We sought the crystal among 14 crystals that contain zinc whose maximum zone-centre phonon frequency without LO shift is 276.28 cm⁻¹, within 20.00 cm⁻¹. The maximum zone-centre phonon frequency without LO shift was calculated for one candidate at a time with SevenNet-0 in SevenNet 0.13.0. The table below lists the mean nearest-neighbour distance of each candidate, taken from earlier calculations.

| candidate | structure | mean nearest-neighbour distance (Å) |
|---|---|---|
| Zn3Pt2 | P6_3/mmc | 2.589 |
| ZnPtSi2 | P-3m1 | 2.484 |
| Zn3SeS2 | P3m1 | 2.377 |
| Zn5CuO6 | P3m1 | 1.995 |
| HfZnCu2S4 | I-42m | 2.343 |
| ZnCdF4 | I4_1/amd | 2.249 |
| Nd2ZnO4 | I4/mmm | 2.128 |
| HfZn2SiO6 | R3 | 1.881 |
| ZnCrGaFe | P4mm | 2.527 |
| MgZr4ZnO10 | Amm2 | 2.052 |
| MgZn2SnO4 | P-42m | 2.062 |
| ZnSnO2 | I4_1/amd | 2.083 |
| Mg3Zn2CdS6 | Pm | 2.416 |
| Ca2ZnCdO4 | P4/mmm | 2.342 |

The search is guided by a trend seen in earlier results for crystals that contain zinc. In these, a larger mean nearest-neighbour distance is mostly accompanied by a lower maximum zone-centre phonon frequency without LO shift.

1. For the first candidate, HfZnCu2S4, the maximum zone-centre phonon frequency without LO shift came out as 365.24 cm⁻¹.
2. With the result above the target, we turned to ZnPtSi2, whose mean nearest-neighbour distance of 2.484 Å is larger. It yielded 268.79 cm⁻¹.

It is therefore the crystal that was looked for. The search required two runs.